The question is at which biaxial strain in the (111) plane the volume per atom of RbSnBr3 (cubic perovskite) reaches 40.93 Å³, within 0.03 Å³. I answer it with PBE calculations in GPAW 26.7.0. The set of settings I can compute is fixed to -1, -0.5, 0, +0.5 and +1 %, and no other setting can be checked.

At 0 %, the first calculation yields 40.65 Å³. So far the value is too low. It is known that stretching a crystal usually gives it more volume. I therefore choose +0.5 % as the next setting and obtain 40.78 Å³. Drawing a straight line through the last two runs puts the target at roughly +1.08 %. I take +1 %, the nearest available, and get 40.91 Å³. The result lies within the tolerance. I end the search after three runs.